For SiGeO4 (Cm), we want to find the biaxial strain in the (100) plane at which the volume per atom comes to 18.74 Å³, within 0.03 Å³. We answer this with calculations using PBE in GPAW. We cannot choose any setting we like here. The only ones we can run are -3, -2, -1 and 0 %.

The search starts at 0 %, where the result is 19.14 Å³. The value so far is too high. We know that stretching a crystal usually gives it more volume, so the next setting should lie on the side this points to. We try −1 %, which gives 18.94 Å³. If we draw a straight line through the last two results, it meets the target at roughly −2.0 %. We take the closest available setting, −2 %, and get 18.72 Å³. Because this is within the tolerance, the search is finished after three runs.